## Finding the biaxial strain in the (0001) plane at which NaYAsBr (R3m) reaches a target band gap

The question: at which biaxial strain in the (0001) plane does the band gap of NaYAsBr (R3m) reach 1.994 eV, within 0.020 eV? We answer it with WC calculations in FLEUR. The crystal structures were relaxed beforehand with LDA. The setting is limited to a fixed set. It can take -2, -1, 0, +1 and +2 %, and nothing in between.

The first run is at 0 %. It gives 1.926 eV. This is too low. One run does not show which way to go. So a second run is made at −1 %. It gives 1.835 eV. The linear estimate from the last two runs is about +0.7 %. We take +1 %, the closest available setting. The result is 2.002 eV. This meets the target of 1.994 eV. The search took three runs.

All runs so far are collected in the table below, in order.

```
strain (%)	band gap (eV)
0	1.926
-1	1.835
1	2.002
```